For Ge (diamond), which share of Ge replaced by C gives a transverse speed of sound of 4.2 km/s? Within 0.5 km/s is close enough. Calculations with GFN1-xTB in tblite will tell. We can only run the calculations at 0, 12.5, 50, 75 and 100 %.

The first run is at 12.5 %. It gives 2.7 km/s. That is too low. One run cannot show which way to go, so we try a second setting, at 0 %. It gives 2.6 km/s. That took us further from the target. A run on the other side, at 75 %, gives 6.2 km/s. A straight line through the last two runs reaches the target at about 33 %. The nearest setting available is 50 %. It gives 4.4 km/s. That lies within the tolerance. The search is complete after four runs.